Calculations with PET-OMAD-S in UPET, performed for one candidate at a time, were used to find which of 9 crystals of space group Fm-3m that contain tungsten has a heat capacity at 300 K of 24.1 J/(K·mol of atoms), within 0.1 J/(K·mol of atoms). Earlier calculations provide the mean nearest-neighbour distance for every candidate, as given below.

```
candidate	mean nearest-neighbour distance (Å)
W3Mo	2.73
KW3	2.81
Cr3W	2.52
CrW3	2.67
V3W	2.61
VW3	2.69
NbW3	2.75
Ba2ZnWO6	2.14
WMo3	2.72
```

The choice of the next candidate was based on earlier results for crystals of space group Fm-3m that contain tungsten, in which a larger mean nearest-neighbour distance mostly accompanies a higher heat capacity at 300 K.

Starting with CrW3, we obtain a heat capacity at 300 K of 23.7 J/(K·mol of atoms). Next, NbW3 was chosen for its larger mean nearest-neighbour distance of 2.75 Å, since the previous value was too low. It yields 23.8 J/(K·mol of atoms). Being too low, the value calls for a larger mean nearest-neighbour distance. For KW3, with 2.81 Å, the result is 24.4 J/(K·mol of atoms). With the results in hand and the search rule applied, the wanted crystal is expected to have a mean nearest-neighbour distance between 2.75 Å and 2.81 Å. Among the candidates not yet tried, none lies in that range, and the search therefore ends here. The closest value was found for KW3, namely 24.4 J/(K·mol of atoms).